# Selection of a candidate from crystals that contain magnesium on the basis of density

Which of 14 crystals that contain magnesium has a density of 5.084 g/cm³ within 0.200 g/cm³? To answer this, candidates were calculated one after another using PET-MAD-S 1.6 as implemented in UPET.

The mean atomic mass of each candidate is already known and is listed below.

| candidate | structure | mean atomic mass (u) |
|---|---|---|
| Mg2Cu4Se3S3 | P3m1 | 53 |
| BaMgF4 | Cmc2_1 | 40 |
| CsKMg2F6 | Fm-3m | 33 |
| Mg6SeS5 | P3m1 | 32 |
| Li2MgSn | P6_3/mmc | 39 |
| MgZn3Hg2Se6 | P1 | 91 |
| MgZn7Te8 | Pm | 94 |
| MgCo2O4 | Pmmn | 29 |
| MgCdSn2O6 | R3 | 47 |
| MgZn2Te3 | P-4m2 | 90 |
| MgWPb2O6 | Fm-3m | 72 |
| MgCd3SeS3 | Pm | 67 |
| MgS2 | R-3m | 29 |
| Mg5Cd3S8 | P3m1 | 45 |

For crystals that contain magnesium, earlier calculations indicate that the density is mostly higher where the mean atomic mass is higher. This relation informed the order in which candidates were examined.

The calculation for MgZn3Hg2Se6, the first candidate, gives 5.958 g/cm³.

Being above the target, this result points to a lower mean atomic mass. MgWPb2O6, with 72 u, was therefore calculated next and gives 9.432 g/cm³.

Contrary to the expected trend, MgWPb2O6 moves the result away from the target, so the mean atomic mass cannot be the sole guide. Since the result is too high, a candidate with a lower mean atomic mass was selected, namely MgCo2O4 (29 u), which gives 5.174 g/cm³.

The search thus ends with this crystal, whose value agrees with the target of 5.084 g/cm³ within the tolerance.